Using PBEsol in GPAW, candidates among 13 crystals of 5 elements are calculated one by one until one has a band gap within 0.090 eV of 1.725 eV. For each candidate, earlier calculations provide the formation energy:

```
candidate             formation energy (eV/atom)
ZrHfSi2Ge4O16 (C2/m)                       -2.35
ZrZn2Cu4GeS8 (Amm2)                        -0.65
Hf2Ti4SiGeO16 (I222)                       -2.93
LaScAlBiO6 (Pm)                            -2.71
Zr3VRuMoSi3 (Pm)                           -0.79
BaMnWSnO6 (F-43m)                          -1.99
Al3GaTeSeS2 (P1)                           -0.56
Cd2Sn2TeSe2S (Pmm2)                        -0.39
NaCaHfNbO6 (F-43m)                         -2.92
Ti4Ta2CrAlC4 (P-3m1)                       -0.63
HfTiNbVSi8 (Cm)                            -0.52
Zn4AlGaAg2Se8 (Amm2)                       -0.57
Sc2In2GeSnSe8 (C222)                       -0.77
```

Earlier results for crystals of 5 elements show that those with a higher formation energy mostly have a smaller band gap. This guides the choice of the next candidate.

1. First comes NaCaHfNbO6. Its band gap is 2.506 eV.
2. Above the target: a higher formation energy is needed, and BaMnWSnO6, at -1.99 eV/atom, gives 0.000 eV.
3. A straight line through the last two results puts the target at a formation energy of about -2.63 eV/atom. Of the crystals left, LaScAlBiO6 comes nearest (-2.71 eV/atom) and gives 1.905 eV.
4. Since the value is too high, the search moves to a higher formation energy. The choice is ZrHfSi2Ge4O16 (-2.35 eV/atom), which gives 1.698 eV.

This is the crystal that was looked for, so the search ends here.